For BaZrSeO2 (P4/mmm), the pressure is varied until the lattice parameter a lies within 0.0040 Å of 4.1770 Å. The lattice parameter a at each setting is calculated with PBEsol in the unnamed plane-wave code. Runs are available only at 0, 2.5, 5 and 10 GPa.

The search starts at 0 GPa, where the value is 4.2621 Å.

The result so far is too high. Since pressure usually shortens the lattice parameters, the next run uses 2.5 GPa, which gives 4.2380 Å.

From the last two runs, a straight line places the target at roughly 8.8 GPa, so the nearest available setting, 10 GPa, is run next and gives 4.1754 Å.

The result matches the target of 4.1770 Å within the tolerance, so the search stops after three runs.

The table below lists all runs described above in the order in which they were made.

| pressure (GPa) | a (Å) |
|---|---|
| 0 | 4.2621 |
| 2.5 | 4.2380 |
| 10 | 4.1754 |